# Which of the crystals of four elements reaches the wanted minimum direct gap

This section follows a search through 14 crystals of four elements for a minimum direct gap of 4.20 eV, with a tolerance of 0.10 eV, where each candidate was calculated in turn with r2SCAN in VASP. For each candidate, the volume per atom is already known from previous calculations and is shown below.

```json
[
  {"candidate": "BeCd3SeS3", "structure": "R3m", "volume per atom (Å³)": 22.988},
  {"candidate": "Sr2NbInO6", "structure": "Fm-3m", "volume per atom (Å³)": 13.699},
  {"candidate": "Ag3Bi2SbS6", "structure": "P-3m1", "volume per atom (Å³)": 21.853},
  {"candidate": "AlGa2InSb4", "structure": "Pmm2", "volume per atom (Å³)": 30.553},
  {"candidate": "Sc2Ge2Te3S2", "structure": "Cm", "volume per atom (Å³)": 26.355},
  {"candidate": "Mg2TiSiO6", "structure": "Cm", "volume per atom (Å³)": 10.798},
  {"candidate": "Y3Al3Ga2N8", "structure": "Pm", "volume per atom (Å³)": 13.194},
  {"candidate": "CuCNO", "structure": "P6_3mc", "volume per atom (Å³)": 12.156},
  {"candidate": "ScHf2TaO8", "structure": "I-4", "volume per atom (Å³)": 10.897},
  {"candidate": "GaInSbP", "structure": "R3m", "volume per atom (Å³)": 27.229},
  {"candidate": "Zn4SiSnO8", "structure": "F-43m", "volume per atom (Å³)": 10.682},
  {"candidate": "Cs2SnPbBr6", "structure": "Fm-3m", "volume per atom (Å³)": 40.699},
  {"candidate": "GaPbBO4", "structure": "Pnma", "volume per atom (Å³)": 12.292},
  {"candidate": "AlGaSbP", "structure": "R3m", "volume per atom (Å³)": 24.464}
]
```

The choice of candidates was guided by a trend seen earlier for crystals of four elements: where the volume per atom is larger, the minimum direct gap is mostly smaller.

Y3Al3Ga2N8 is taken first, and its minimum direct gap comes to 2.35 eV. As the result falls short of the target, Mg2TiSiO6, with a smaller volume per atom of 10.798 Å³, is calculated next and gives 4.17 eV. This crystal meets the target within the tolerance and ends the search.